Biaxial strain in its plane and the minimum direct gap of SnO (single layer)

This section determines the biaxial strain in its plane at which the minimum direct gap of SnO (single layer) reaches 2.643 eV, within 0.040 eV, using PBE calculations in ABINIT 10.8.3. Calculations are available only at the settings 0, +1.5, +3 and +6 %.

The search begins at 0 %, where the result is 3.057 eV.

The value from the first run, made at the end of the available range, is too high. The search accordingly moves to the settings that remain on one side, beginning with +1.5 %, which gives 2.851 eV.

A linear estimate from the last two results places the target near +3.0 %. The closest setting available, +3 %, yields 2.616 eV.

The target of 2.643 eV is thereby met within the tolerance, and the search ends after three runs.

All runs described above appear in the table below, in the order of their execution.

```
strain (%),minimum direct gap (eV)
0,3.057
1.5,2.851
3,2.616
```